Among 15 crystals of space group Amm2, a crystal with an effective hole mass of 1.5 mₑ, within 0.1 mₑ, was sought. Candidates were calculated one after another using PBE in VASP 6.6.1. For each candidate, band gap was available from earlier calculations and is shown here.

| candidate | band gap (eV) |
|---|---|
| SnH5CI3N2 | 0.9 |
| HfGeO3 | 2.5 |
| Si7Ge | 0.5 |
| AlGaIn6Se8 | 0.5 |
| Na2LiS3 | 0.6 |
| InTlPb2I6 | 2.0 |
| Al4SbAs3 | 0.7 |
| Na4SeS | 1.4 |
| KInH2O2 | 1.2 |
| KLuTi2O6 | 2.4 |
| CaTiO3 | 2.3 |
| RbLaZrHfO6 | 3.2 |
| TaNbTl6O8 | 1.2 |
| Al2Ga2AsP3 | 1.4 |
| MgZn2CdO4 | 0.7 |

Candidates were picked using a trend seen in earlier results for crystals of space group Amm2, where those with a larger band gap mostly showed a larger effective hole mass. The search began with Na4SeS, whose effective hole mass came out as 0.5 mₑ. Since the last result fell short of the target, RbLaZrHfO6 was tried next, as its band gap of 3.2 eV was larger. It gave 1.5 mₑ. This crystal met the tolerance, and the search ended with it. In total, two runs were made.